Which of 12 crystals of two elements reaches a Young's modulus of 375.5 GPa, within 20.0 GPa? To answer this, the Young's modulus is calculated with PBEsol in VASP 6.6.1, one candidate after another.

As a starting point, the table below collects the volume per atom of each candidate, as obtained in earlier calculations.

```json
[
  {"candidate": "MnCo3", "structure": "Cu3Au type", "volume per atom (Å³)": 10.1},
  {"candidate": "MgO", "structure": "P4_2/mnm", "volume per atom (Å³)": 12.4},
  {"candidate": "Ca3Al", "structure": "Fm-3m", "volume per atom (Å³)": 30.1},
  {"candidate": "AlFe3", "structure": "Cu3Au type", "volume per atom (Å³)": 11.7},
  {"candidate": "AgMo3", "structure": "Pm-3n", "volume per atom (Å³)": 15.5},
  {"candidate": "VN", "structure": "wurtzite", "volume per atom (Å³)": 10.4},
  {"candidate": "TiGe", "structure": "rock salt", "volume per atom (Å³)": 16.9},
  {"candidate": "ZnTe", "structure": "zinc blende", "volume per atom (Å³)": 27.9},
  {"candidate": "PtIr3", "structure": "Cu3Au type", "volume per atom (Å³)": 14.3},
  {"candidate": "MnFe3", "structure": "Pmm2", "volume per atom (Å³)": 9.9},
  {"candidate": "InPd", "structure": "CsCl type", "volume per atom (Å³)": 17.1},
  {"candidate": "TcO3", "structure": "ReO3 type", "volume per atom (Å³)": 12.9}
]
```

Previous results for crystals of two elements suggest an opposing trend: where the volume per atom is larger, the Young's modulus is mostly lower, and the search draws on this. The first candidate is TiGe, and its Young's modulus is calculated to be 81.9 GPa. The result is too low, so a candidate with a smaller volume per atom is needed, and MnFe3, at 9.9 Å³, gives 492.3 GPa. From a straight line through the last two results, the target should correspond to a volume per atom of roughly 11.9 Å³, and the nearest remaining candidate, AlFe3 with 11.7 Å³, gives 150.3 GPa. A linear estimate based on the last two results suggests a volume per atom of about 10.5 Å³. Of the remaining crystals, VN (10.4 Å³) lies nearest to this, and its result is 168.8 GPa. Because the value is below the target, MnCo3 is tried next, since its volume per atom of 10.1 Å³ is smaller. It returns 381.6 GPa. This crystal is therefore the one that was sought, and the search ends here.